### Searching crystals of two elements for a chosen maximum zone-centre phonon frequency without LO shift

We have 11 crystals of two elements and want one whose maximum zone-centre phonon frequency without LO shift is 446.4 cm⁻¹, give or take 10.0 cm⁻¹. The maximum zone-centre phonon frequency without LO shift is calculated with MACE at the MACE-MPA-0+D3(BJ) level, one crystal at a time. From earlier calculations we already know the volume per atom of each candidate:

| candidate | volume per atom (Å³) |
|---|---|
| InAs (zinc blende) | 28.741 |
| AgCl (wurtzite) | 26.744 |
| SiO2 (rutile) | 7.986 |
| CdSe (zinc blende) | 28.936 |
| Ag2O (Pn-3m) | 18.062 |
| Sn3As4 (P-43m) | 27.766 |
| RuGe (P2_13) | 14.161 |
| InSe (P6_3/mmc) | 30.354 |
| CoSi (P2_13) | 10.428 |
| SnS2 (CdI2 type) | 22.198 |
| AuI (P4_2/ncm) | 31.617 |

In earlier results for crystals of two elements, the volume per atom and the maximum zone-centre phonon frequency without LO shift mostly move in opposite directions, with a larger volume per atom going with a lower maximum zone-centre phonon frequency without LO shift. This tells us which candidate to pick.

The first candidate is InSe. Its maximum zone-centre phonon frequency without LO shift comes out as 222.2 cm⁻¹. That falls short of the target, so we choose a candidate with a smaller volume per atom, namely SnS2 at 22.198 Å³. The calculation gives 319.8 cm⁻¹. A straight line through the last two results puts the target at a volume per atom of about 11.619 Å³. Of the crystals left, CoSi comes nearest, with 10.428 Å³, and it gives 441.4 cm⁻¹. That is within the tolerance. CoSi has the required value, 441.4 cm⁻¹, found in three runs.